For Pb5SeS4 (C2/m), I need the biaxial strain in the (001) plane that brings the minimum direct gap to 0.835 eV, within 0.007 eV. The runs use HSE06@PBE in GPAW 26.7.0. The geometries come from an earlier r2SCAN relaxation. I can only run the calculation at -1.5, 0, +1.5 and +3 %.

I start at 0 %. It gives 0.814 eV.

The value is too low, and one run gives no direction. Second run at +3 %: 0.887 eV.

From a straight line through the last two runs: about +0.9 %. Next run at +1.5 %, the closest I can use. Result: 0.832 eV.

That is within the tolerance, so I stop here.